**Finding the share of Pb replaced by Ge that gives PbSe (rock salt) a chosen Poisson's ratio**

In this example we want to find the share of Pb replaced by Ge at which the Poisson's ratio of PbSe (rock salt) comes to 0.258, within 0.003. We answer this with calculations using PBE in GPAW. Only 0, 25, 50, 75 and 100 % are available as settings for the runs, and any answer must be chosen from among them.

We begin with a first run at 25 %, which gives 0.253. That lies below the target, and one run alone cannot tell us the direction. A second run at 50 % gives 0.243.

Moving that way took us further from the target, so we try 0 % on the other side instead and get 0.260. That result is close enough to the target, 0.258, and the search ends after three runs.